**Share of Se replaced by S as a control on the lattice parameter a of ZrSe2 (single layer)**

The aim here is to find the share of Se replaced by S at which ZrSe2 (single layer) attains a lattice parameter a of 3.67 Å, to within 0.01 Å. The lattice parameter a is computed with PBEsol in VASP. Calculations are available only at the following settings: 0, 33.3, 66.7, 83.3 and 100 %.

We begin at 100 %, where the calculation yields 3.63 Å. Starting from an end setting, the search obtained a value below the target, so only settings on the opposite side remain under consideration. Of these, 83.3 % is taken next and gives 3.65 Å. Fitting a straight line to the last two results gives an estimate of about 67 %. The nearest available choice is 66.7 %, where the calculation returns 3.67 Å. With the result now inside the tolerance, the search ends. It required three runs in all.